# Screening crystals that contain zirconium for a chosen density

Which of 8 crystals that contain zirconium has a density of 8.960 g/cm³, within 0.200 g/cm³? To answer this, the density was calculated one candidate at a time using SevenNet-l3i5 in SevenNet 0.13.0. The table below lists the known mean atomic mass of all the candidates.

| candidate | structure | mean atomic mass (u) |
|---|---|---|
| Zr4PdPt3Si4 | Pm | 97.41 |
| Zr2HfSnO8 | P-1 | 50.64 |
| Zr2HfNbO8 | Amm2 | 48.49 |
| ZrHfTi2Si8 | Cm | 49.18 |
| CaZrO3 | Imma | 35.86 |
| Zr2HfO6 | Immm | 50.77 |
| ZrHf2O6 | I4/mmm | 60.47 |
| ZrTi3Si8 | Amm2 | 38.29 |

Among crystals that contain zirconium, previous results suggest that when the mean atomic mass is higher, the density is mostly higher too, so this relation was used to select candidates.

1. The first candidate is Zr4PdPt3Si4, whose density comes out as 9.721 g/cm³.
2. The result is too high, which points to a lower mean atomic mass. The next candidate is therefore ZrHf2O6, with a mean atomic mass of 60.47 u, and it gives 9.075 g/cm³.

As this falls within the allowed deviation from 8.960 g/cm³, this crystal is the one that was sought, and the search stopped here.